For Si3Sn (P-4m2), which biaxial strain in the (001) plane gives a band gap of 0.95 eV, within 0.01 eV? We answer this with calculations in PySCF, using HSE06. All structures had first been relaxed with r2SCAN, and the calculations were then done on them. A run may be requested at -0.75, 0, +0.75 and +1.5 %, but not at any other setting.

We begin at 0 %, which gives 0.78 eV. This is below the target. With only one result, the direction is not yet known, so a second run at +1.5 % is needed. It yields 0.95 eV. The result falls within the tolerance, so no further runs are needed. In all, two runs were made.